Locating the biaxial strain in the (0001) plane at which Zn4GaInO7 (P6_3/mmc) attains a given density

We seek the biaxial strain in the (0001) plane at which the density of Zn4GaInO7 (P6_3/mmc) equals 5.867 g/cm³ to within 0.010 g/cm³. The calculations use PBE as implemented in VASP 6.6.1. Runs are limited to -1.2, 0, +1.2 and +2.4 %, and no intermediate settings are available.

A first calculation is made at 0 % and gives 5.783 g/cm³.

So far the value is too low. It is known that stretching a crystal usually lowers its density. The search therefore moves to -1.2 %, which gives 5.865 g/cm³.

This lies within the tolerance, and the search is complete after two runs in total.